The lattice parameter b of Cu3Ir (Cmmm) is to be brought to 4.38 Å, with a tolerance of 0.01 Å, by varying the pressure. All values are obtained from PET-MAD-S 1.6 calculations in UPET. Calculations can be carried out at the following settings only: 0, 4, 8 and 12 GPa.

A first run is made at 0 GPa, and a value of 4.41 Å is obtained. It is known that pressure usually shortens the lattice parameters. With the current value too high, the setting is therefore moved to 8 GPa, and 4.34 Å is obtained. A straight line through the last two runs reaches the target at about 3.4 GPa. The nearest available setting is 4 GPa, which gives 4.37 Å. This is within the tolerance, and the search is ended.

A summary of all runs is given in the following table, arranged in the order in which they were made.

| pressure (GPa) | b (Å) |
|---|---|
| 0 | 4.41 |
| 8 | 4.34 |
| 4 | 4.37 |